Target: a strain normal to the plane of −2.53 % for ZnCoNiSn (P4mm), within 0.30 %, set by biaxial strain in the (001) plane. Runs use PET-OMat-S in UPET 0.3.1. Settings other than -2.4, -1.2, +1.2 and +2.4 % are not available.

Starting at +1.2 % gives −1.35 %.

With the value too high and given that a crystal that is stretched in a plane usually gets thinner across it, the next run uses +2.4 %. It gives −2.45 %. The target −2.53 % is met within the tolerance, which ends the search after two runs.